### Finding the biaxial strain in the (10-10) plane that gives Mg2AsI (P3m1) a target mean nearest-neighbour distance

We look for the biaxial strain in the (10-10) plane that brings the mean nearest-neighbour distance of Mg2AsI (P3m1) to 2.7254 Å, with a tolerance of 0.0030 Å. Each run uses PBE in SIESTA 5.4.2. Only the settings -2.25, -1.5, -0.75 and 0 % are available for runs.

The search begins at 0 %, which gives 2.7452 Å. So far the result is too high. We know that stretching a crystal usually moves its atoms apart. This tells us which side to search, and the next run uses -1.5 %, which gives 2.7180 Å. The last two runs, joined by a straight line, suggest about -1.09 %. The closest available choice is -0.75 %, and it yields 2.7317 Å. The target of 2.7254 Å lies between the results for -1.5 % and -0.75 %, which are neighbours among the available settings. Neither result falls within the tolerance, so the search ends without a match. The closest is -0.75 % with 2.7317 Å, and linear interpolation puts the target at about -1.09 %.